## Identifying a crystal with a target Debye temperature among crystals of four elements

We sought, among 11 crystals of four elements, a crystal with a Debye temperature of 311.58 K to within 8.00 K. Candidates were calculated one after another with PBE using VASP. The candidates and their previously known mean atomic mass are as follows.

| candidate | structure | mean atomic mass (u) |
|---|---|---|
| BaLaGaO4 | I4mm | 58.57 |
| AlGa2In2P5 | R3m | 55.09 |
| ScGaInN3 | P2_1/m | 45.25 |
| SiGe2PbO8 | P2 | 42.38 |
| CaCdSn2O6 | R3 | 48.59 |
| SnPbTeS | P4/mmm | 121.39 |
| Ga2InAs2P | Imm2 | 72.51 |
| Al2Ga3InP6 | P3m1 | 46.98 |
| Ba2ZrTiO6 | P4mm | 50.97 |
| PtIrWMo | Pmm2 | 166.77 |
| MnAlNiPd | P4mm | 61.76 |

Among crystals of four elements, a higher mean atomic mass has mostly been found together with a lower Debye temperature in earlier results, and the selection of candidates was guided accordingly.

The calculation for BaLaGaO4, taken first, gives 380.89 K.

The value lies above the target. The next candidate, Ga2InAs2P, has a higher mean atomic mass of 72.51 u and gives 312.55 K.

This agrees with the target of 311.58 K within the tolerance, so this crystal is the one sought, identified after two runs.